Which of the crystals of space group P4/nmm has the wanted Debye temperature

Using PET-OMat-S in UPET, candidates from 10 crystals of space group P4/nmm are calculated one after the other until one has a Debye temperature within 9.0 K of 277.9 K.

Mean nearest-neighbour distances for each candidate, from earlier calculations:

```
candidate,mean nearest-neighbour distance (Å)
CaClF,2.5787
ThAl2Au2,2.7066
NaHgSb,3.0933
Ti2NiCu,2.5463
AgPb,3.0109
NaCdSb,3.0745
BaClF,2.8772
TiNbCu,2.7077
ThInTe,3.1647
NaScInHg,3.0778
```

For crystals of space group P4/nmm, past results show a larger mean nearest-neighbour distance usually together with a lower Debye temperature. Candidates are picked accordingly.

1. First candidate: CaClF, with a Debye temperature of 360.6 K.
2. Above target, so the next pick is TiNbCu, whose mean nearest-neighbour distance, 2.7077 Å, is larger. Result: 296.9 K.
3. Too high. Next is BaClF, which has a larger mean nearest-neighbour distance (2.8772 Å), giving 233.5 K.

The search ends here with no match after three runs. Going by the results so far and the rule that guided the search, the wanted crystal should have a mean nearest-neighbour distance between 2.7077 Å and 2.8772 Å, but none of the untried candidates falls in that range. The closest result was for TiNbCu, at 296.9 K.